Calculations with PBE+D3 in Quantum ESPRESSO are used to find the biaxial strain in the (0001) plane at which the minimum direct gap of Se (P3_221) comes to 0.746 eV, within 0.009 eV. Only the settings -1, -0.5, 0, +0.5 and +1 % are available for the runs.

A first run was made at 0 %, giving 0.702 eV.
The result is too low. Since one run does not show which way to go, a second run was made at -0.5 %, giving 0.671 eV.
Drawing a straight line through the last two results gives about +0.71 % for the target. At +0.5 %, the nearest setting available, 0.749 eV was found.
The value is accepted, since it falls within the tolerance of the target. The search ends after three runs.